Target: mean nearest-neighbour distance of FeCoPt (Imm2) equal to 2.530 Å ± 0.001 Å, varying the pressure. Method: EAM, run in LAMMPS 22 Jul 2025. The set of permitted settings is restricted to 0, 2, 4 and 6 GPa.

The search begins at 0 GPa, where the value obtained is 2.538 Å.
The current result is too high, and pressure usually brings the atoms closer together. The search therefore moves to 4 GPa. Result: 2.522 Å.
A straight line through the two most recent runs puts the target at roughly 2.0 GPa. The next run uses 2 GPa, the closest possible setting, and yields 2.529 Å.
The result lies within the tolerance, so the search ends here.